## CaZr2PbO6 (Amm2): reaching a set effective hole mass by adjusting pressure

For CaZr2PbO6 (Amm2), I want to know at which pressure the effective hole mass equals 0.51 mₑ to within 0.01 mₑ. I run GPAW with RPBE at a series of settings to find out. The starting point was a set of structures relaxed earlier with PBEsol. My runs are restricted to 0, 4, 8 and 16 GPa.

At 4 GPa I get 0.60 mₑ.

The result lies above the target. To find out which way to go, I added a run at 0 GPa, with a result of 0.70 mₑ.

The linear estimate from the last two runs is about 7.6 GPa. At 8 GPa, the nearest setting I can use, the result is 0.54 mₑ.

The direction was right, but the step was too short. The next run, further on at 16 GPa, gives 0.51 mₑ.

This is within the tolerance, so I stopped the search after four runs.